Exercise: search 11 films with (101) faces for a minimum direct gap of 5.1 eV. The tolerance is 0.1 eV. We calculate one candidate at a time with PBEsol in Quantum ESPRESSO. Earlier calculations provide one number per candidate, the mean nearest-neighbour distance. The table shows them.

```json
[
  {"candidate": "Hf2N2O(101)", "crystal structure": "I4/mmm", "film": "7.4 Å", "mean nearest-neighbour distance (Å)": 1.9985},
  {"candidate": "LiMgN(101)", "crystal structure": "–", "film": "12 Å, Li at the surface", "mean nearest-neighbour distance (Å)": 2.0856},
  {"candidate": "CaWO4(101)", "crystal structure": "I4_1/a", "film": "4.7 Å", "mean nearest-neighbour distance (Å)": 1.8585},
  {"candidate": "In2CdSe4(101)", "crystal structure": "I-42m", "film": "5.2 Å", "mean nearest-neighbour distance (Å)": 2.6016},
  {"candidate": "SrCu2S2(101)", "crystal structure": "I4/mmm", "film": "10.7 Å", "mean nearest-neighbour distance (Å)": 2.4253},
  {"candidate": "Cu2HgI4(101)", "crystal structure": "I-42m", "film": "10.8 Å", "mean nearest-neighbour distance (Å)": 2.5520},
  {"candidate": "InTe(101)", "crystal structure": "I4/mcm", "film": "5.4 Å", "mean nearest-neighbour distance (Å)": 2.8802},
  {"candidate": "ZrO2(101)", "crystal structure": "P4_2/nmc", "film": "5.9 Å", "mean nearest-neighbour distance (Å)": 2.0865},
  {"candidate": "Li3Mg4CuN4(101)", "crystal structure": "–", "film": "12 Å, Cu at the surface", "mean nearest-neighbour distance (Å)": 1.9910},
  {"candidate": "Bi2SO2(101)", "crystal structure": "I4/mmm", "film": "10.9 Å", "mean nearest-neighbour distance (Å)": 2.3258},
  {"candidate": "Bi2TeO2(101)", "crystal structure": "I4/mmm", "film": "3.8 Å", "mean nearest-neighbour distance (Å)": 2.3152}
]
```

Earlier results for films with (101) faces show a trend. Those with a larger mean nearest-neighbour distance mostly have a smaller minimum direct gap. We use this to guide the choice.

Step 1: calculate SrCu2S2(101). The result is 0.7 eV. That value is too low. A smaller mean nearest-neighbour distance should help, so we try CaWO4(101) (1.8585 Å). The result is 5.0 eV. This is within the tolerance. So this crystal is the one we were looking for.